We sought the share of Ti replaced by Zr at which the volume per atom of HfTi3NbN5 (Imm2) reaches 10.3 Å³, within 0.1 Å³. The volume per atom was calculated with MACE-MPA-0 in MACE 0.3.16. Only 0, 33.3, 66.7 and 100 % are available as settings for the runs.

The first run, at 66.7 %, gives 11.4 Å³. The value is too high, and one run does not show which way to go. A run at 100 % gives 11.9 Å³.

Since the result moved away from the target, we tried 0 % instead. It gives 10.3 Å³. This meets the target within the tolerance. The search required three runs.

The table below lists all runs in the order in which they were made.

```
share replaced (%)  volume per atom (Å³)
66.7                                11.4
100                                 11.9
0                                   10.3
```